The search concerns GaInN2 (P3m1): which biaxial strain in the (0001) plane gives a mean nearest-neighbour distance of 2.0272 Å, within 0.0020 Å? It is carried out with PBEsol in VASP. No settings other than 0, +1.5, +3 and +4.5 % are available for runs.

The first run is made at 0 %. Result: 2.0039 Å. So far the result is too low. It is known that stretching a crystal usually moves its atoms apart. The next setting was therefore +1.5 %, which gave 2.0135 Å. A linear estimate from the last two runs puts the target near +3.6 %. The closest setting available is +3 %, which gives 2.0231 Å. The last change moved toward the target without reaching it. At +4.5 %, further along, 2.0325 Å is obtained. No setting meets the target. The results for the neighbouring settings +3 % and +4.5 % bracket 2.0272 Å, yet both fall outside the tolerance. +3 % comes closest, at 2.0231 Å. A straight line between the two results reaches the target near +3.7 %.